Tuning the mean nearest-neighbour distance of Ge (diamond) by biaxial strain in the (110) plane

Which biaxial strain in the (110) plane gives Ge (diamond) a mean nearest-neighbour distance of 2.4448 Å, within 0.0010 Å? Runs with PBEsol in GPAW settle it. The available settings are -1.5, -1, -0.5 and 0 %, and no others.

The first run, at 0 %, gives 2.4629 Å. So far the result is too high, and stretching a crystal usually moves its atoms apart. The search therefore moves to -0.5 % and obtains 2.4541 Å. A linear estimate based on the last two runs gives about -1.03 %. The closest setting available is -1 %, with 2.4454 Å. The result is close enough to 2.4448 Å, and the search ends here.